At which thickness of a film with (010) faces does the band gap of Zn4Te2SeS (Cm) come to 1.75 eV, within 0.04 eV? Calculations with PBE in the unnamed plane-wave code answer the question. For this question, the data set offers runs at 4.2, 6.3, 8.3 and 10.4 Å and nowhere else.

The search begins at 6.3 Å, which gives 1.91 eV.

The result exceeds the target. To learn which way to move, we add a run at 8.3 Å and get 1.88 eV.

The last step goes the right way but not far enough, so the next run moves on to 10.4 Å. It gives 1.75 eV.

With this result inside the tolerance, the search is complete.